We determine the share of W replaced by Nb at which the lattice parameter b of W4TeSe4S3 (Cm) reaches 3.424 Å within 0.007 Å, using rev-vdW-DF2 calculations in VASP 6.6.1. Within this study, simulations are restricted to 0, 25, 50, 75 and 100 %.

The first run, at 0 %, gives 3.280 Å. Here the first setting, taken from one end of the range, gave too low a result. Consequently, the search moves to 50 %, which gives 3.363 Å.

A straight line through the last two runs reaches the target near 87 %. The nearest available setting, 75 %, gives 3.401 Å. Linear estimation from the last two points suggests about 90 %, so 100 % is run next, yielding 3.422 Å. The result agrees with the target of 3.424 Å within the tolerance, and the search is complete.

For reference, each run is given below in chronological order.

| share replaced (%) | b (Å) |
|---|---|
| 0 | 3.280 |
| 50 | 3.363 |
| 75 | 3.401 |
| 100 | 3.422 |